From 14 crystals of space group P4/mmm, a crystal is to be identified whose volume per atom is 33.7 Å³, within 1.0 Å³. The volume per atom is obtained one candidate at a time from PBE calculations in VASP 6.6.1. The candidates are listed below together with their known mean atomic mass.

```
candidate  mean atomic mass (u)
Mo3Si4                       57
AlCd2O                       67
AuCF                         76
Rb2Si2S                      52
Nb2Br                        89
Be3CdSe4                     57
TiH5                          9
SiTe5                       111
YTe2F                        91
SiTe4H                       90
LaScN2                       53
Zr3SnSe                      94
Zn2InO                       65
Sn3P4                        69
```

Earlier results for crystals of space group P4/mmm show that those with a higher mean atomic mass mostly have a larger volume per atom. This guides the choice of candidates. For TiH5, the first candidate, the calculation gives 8.1 Å³. The value is too low. Taking Sn3P4 next, whose mean atomic mass is 69 u and thus higher, gives 22.7 Å³. Since the value is too low, a candidate with a higher mean atomic mass is chosen, namely Zr3SnSe (94 u). The calculation gives 30.1 Å³. The last two results suggest, by a linear estimate, a mean atomic mass of about 106 u. SiTe5 is closest among those left, at 111 u. It yields 34.1 Å³. The result matches the target of 33.7 Å³ within the tolerance, so this crystal is the one looked for, found after four runs.